# Number of layers and the work function of TaTe2 (P6_3/mmc)

Question: at which number of layers does the work function of TaTe2 (P6_3/mmc) reach 4.334 eV, within 0.005 eV? Answered by calculations with PBE in CP2K. The crystal structures were relaxed beforehand with PBE+D3(BJ). The admissible settings are 1, 2, 3 and 5 layers, and no others.

The first run is at 3 layers and gives 4.355 eV.
The result exceeds the target. To find the direction, a second run is made at 2 layers, giving 4.331 eV.
That meets the target of 4.334 eV within the tolerance, so no further run is needed.